Search over strain along [111] under uniaxial stress for a target volume per atom of MnFe (CsCl type)

For MnFe (CsCl type), the strain along [111] under uniaxial stress is sought at which the volume per atom equals 10.967 Å³ to within 0.020 Å³. The runs were made in GPAW 26.7.0 with PBEsol. For this question, results can be obtained at -3, -1.5, 0, +1.5 and +3 % only.

A first run was made at 0 %, giving 10.784 Å³. It is known that stretching a crystal usually gives it more volume. As the current value is too low, +3 % is chosen for the next run, and a value of 10.964 Å³ is obtained. The value is accepted, since it falls within the tolerance of the target. The search ends after two runs.